**Setting the biaxial strain in the (100) plane to reach a target density in MoB (Cmcm)**

The aim was a density of 8.72 g/cm³ for MoB (Cmcm), within 0.02 g/cm³, by varying the biaxial strain in the (100) plane. Calculations used HSEsol in the unnamed plane-wave code. Only 0, +1.2, +2.4 and +3.6 % are available as settings for the runs.

The run at 0 % gives 8.85 g/cm³.

The current result is too high. Because stretching a crystal usually lowers its density, the search moved to +2.4 %, which gave 8.58 g/cm³.

A straight line through the last two runs reaches the target at about +1.2 %. The nearest available setting is +1.2 %, which gives 8.71 g/cm³.

This meets the target within the tolerance. The search required three runs.